In this section I look for the biaxial strain in the (010) plane that brings the minimum direct gap of Al6GaP7 (Cm) to 1.50 eV, within 0.02 eV, with calculations done in VASP at the PBEsol level. Only the settings -3, -2, -1 and 0 % were available for the runs.

A first run was made at -3 % and gave 1.31 eV. A value below the target was obtained in the first run, which used a setting at one end of the range. The search is therefore continued on the one remaining side, with -1 %. The result is 1.65 eV. Drawing a straight line through the last two results, the target would be reached at about -1.9 %. The closest setting available is -2 %, and it gives 1.50 eV. This meets the target of 1.50 eV within the tolerance, which brought the search to an end.